Identification of a crystal with a prescribed minimum direct gap among crystals that contain selenium

Calculations with SCAN in VASP are used to find, among 16 crystals that contain selenium, a crystal whose minimum direct gap equals 0.4 eV to within 0.1 eV. Only one candidate is calculated at a time. The table below summarizes the mean atomic mass of each candidate, which does not need to be calculated.

```
candidate,structure,mean atomic mass (u)
CaSe,rock salt,59.5
Mg2Cd2Te3Se,R3m,91.9
ZnSe,zinc blende,72.2
PtSe,P4_2/mmc,137.0
KLiSe,P4/nmm,41.7
Sr2SeSO6,Pm,38.2
Ca3SnSe4,Pmmm,69.4
CsLuCdSe3,Cmcm,109.5
Ge6Te5Se,Cm,96.1
Rb2Se,antifluorite,83.3
CdSe,NiAs type,95.7
MgHgSe2,I-42d,95.7
In2Se3,Imm2,93.3
RbBiSe2,R-3m,113.1
Cd4Te3Se,P3m1,113.9
Ca3PbSe4,Pmmm,80.4
```

In earlier results for crystals that contain selenium, the mean atomic mass and the minimum direct gap mostly change in opposite directions. This relation, limited to crystals that contain selenium, served as a guide in the search.

The search is started with In2Se3, which gives 0.7 eV.

This result is too high, so a crystal with a higher mean atomic mass is taken next: Ge6Te5Se, with a mean atomic mass of 96.1 u. It gives 0.6 eV.

As the value exceeds the target, a candidate with a higher mean atomic mass is chosen, namely CsLuCdSe3 (109.5 u), which yields 2.6 eV.

The result for CsLuCdSe3 moved away from the target, contrary to the rule of thumb, so the mean atomic mass alone does not determine the outcome. The search is continued. With the result above the target, PtSe is selected next for its higher mean atomic mass of 137.0 u. This yields 0.4 eV.

This crystal is thus the one sought, and no further candidates were calculated. In total, four runs were made.